This search looks for the pressure that gives H2C6S2I2O (P-1) a lattice parameter b of 7.0529 Å, within 0.0300 Å. Each run is a calculation with r2SCAN+D4 in the unnamed plane-wave code. The calculations could be run only at 0, 1.5, 3 and 4.5 GPa.

The first run, at 0 GPa, gives 7.5492 Å. The result is too high. Basic physics says that pressure usually shortens the lattice parameters. This makes 1.5 GPa the sensible next setting. It returns 7.2415 Å. A straight line through the last two runs reaches the target at about 2.4 GPa. The nearest available setting is 3 GPa, which gives 7.0563 Å. This result is close enough to the target of 7.0529 Å. The search is over after three runs.